Search over strain along [001] under uniaxial stress for a specified volume per atom of ZrNb2Pb3O9 (P4mm)

Target for this series: a volume per atom of 13.972 Å³ for ZrNb2Pb3O9 (P4mm), within 0.007 Å³, by adjusting the strain along [001] under uniaxial stress. Calculations are done with r2SCAN in the unnamed plane-wave code. Only the settings -0.8, 0, +0.8 and +1.6 % were available for the calculations.

Starting at -0.8 %, the calculation yielded 13.820 Å³. It is known that stretching a crystal usually gives it more volume. As the present value is too low, the search moved to 0 %, which gave 13.868 Å³. According to a linear estimate based on the last two runs, the target lies at about +1.73 %. The nearest possible setting is +1.6 %, and it gave 13.968 Å³. This result falls within the accepted tolerance around the target of 13.972 Å³. No further setting was tested.